Among 12 crystals of space group R-3m, I look for one with a maximum zone-centre phonon frequency without LO shift of 235.25 cm⁻¹, allowing 20.00 cm⁻¹ either way. Each candidate is calculated separately with SevenNet-0 in SevenNet 0.13.0.

The table below gives the mean atomic mass of each candidate, which is known in advance.

| candidate | mean atomic mass (u) |
|---|---|
| Fe2NiPt | 91.37 |
| NaBiO2 | 65.99 |
| Fe2CoNi | 57.33 |
| HfNbC2 | 73.85 |
| Ti4CrN5 | 31.35 |
| TiTaW2Mo4 | 122.54 |
| Pd3GePb2 | 134.38 |
| Zr2Ti2VN5 | 39.92 |
| Au2IO3 | 94.81 |
| Rb2PbSeSO6 | 53.20 |
| ScAgO2 | 46.21 |
| Nb2V3Mo | 72.43 |

Within crystals of space group R-3m, the earlier data show that a higher mean atomic mass usually means a lower maximum zone-centre phonon frequency without LO shift. This guides which crystal I look at next. I begin the search with Zr2Ti2VN5 and obtain a maximum zone-centre phonon frequency without LO shift of 534.68 cm⁻¹. Too high, so the next candidate should have a higher mean atomic mass. I pick Fe2NiPt, with 91.37 u, which gives 312.23 cm⁻¹. The result lies above the target. Next I take Au2IO3, with a higher mean atomic mass of 94.81 u, and obtain 460.90 cm⁻¹. The result for Au2IO3 moved away from the target, against the rule of thumb, so the mean atomic mass is not all that counts. I carry on with the search. To bring the value down, I go to a crystal with a higher mean atomic mass: Pd3GePb2 (134.38 u). It gives 173.69 cm⁻¹. If I draw a straight line through the last two results, the target falls at a mean atomic mass of about 125.90 u. The closest remaining candidate is TiTaW2Mo4, at 122.54 u, and it yields 226.55 cm⁻¹. This candidate is the one I wanted, found after five runs.